This search runs through 12 crystals of space group Amm2, one calculation at a time, until one has a formation energy of −2.8588 eV/atom, within 0.1000 eV/atom. All calculations use PBE in VASP 6.6.1. Previous calculations have established the mean nearest-neighbour distance of every candidate. These values are collected in the following table.

```
candidate    mean nearest-neighbour distance (Å)
Ba3ZrTiSnO9                                2.207
Hf3Nb5N8                                   2.192
Cu5AgPb2                                   2.653
RbLaZr2O6                                  2.204
ZrHf2MoO8                                  2.081
In7Au4Bi                                   2.887
TiSnPb2O6                                  2.051
Mg14ZnGa                                   3.052
MnFeNi3Pd3                                 2.587
Ga4SbAsP2                                  2.449
Zn4SeO3                                    2.052
Ca8Bi3SbO2                                 2.730
```

The choice of candidates is guided by what earlier results show for crystals of space group Amm2: a larger mean nearest-neighbour distance usually comes with a higher formation energy.

1. The calculation for Mg14ZnGa, the first candidate, gives −0.0194 eV/atom.
2. The result is above the target. Turning to a crystal with a smaller mean nearest-neighbour distance, we pick Ba3ZrTiSnO9 (2.207 Å) and get −2.8542 eV/atom.

This is close enough to the target of −2.8588 eV/atom, so this crystal is the one the search was looking for, found after two runs.